# How the share of Hf replaced by Zr can be chosen to give Hf3Te2Se2S2 (C2) a required lattice parameter b

Here the aim is to adjust the share of Hf replaced by Zr until the lattice parameter b of Hf3Te2Se2S2 (C2) comes within 0.004 Å of 11.531 Å. Each run is a calculation with rVV10 in the unnamed code. The available settings are limited to 0, 33.3, 66.7 and 100 %, and the answer must be sought among these.

At 66.7 %, the calculated value is 11.511 Å. Because the value is too low and one run gives no sense of direction, we make a second run, at 33.3 %. This gives 11.494 Å. The change went the wrong way. A run on the other side, at 100 %, yields 11.533 Å. The result meets the target of 11.531 Å within the tolerance, and no further runs are needed. An interpolation between the runs suggests that the value of exactly 11.531 Å corresponds to roughly 97.0 %.

To close this part, the runs are shown once more in a single table, in the order in which they were done.

<table>
<tr><th>share replaced (%)</th><th>b (Å)</th></tr>
<tr><td>66.7</td><td>11.511</td></tr>
<tr><td>33.3</td><td>11.494</td></tr>
<tr><td>100</td><td>11.533</td></tr>
</table>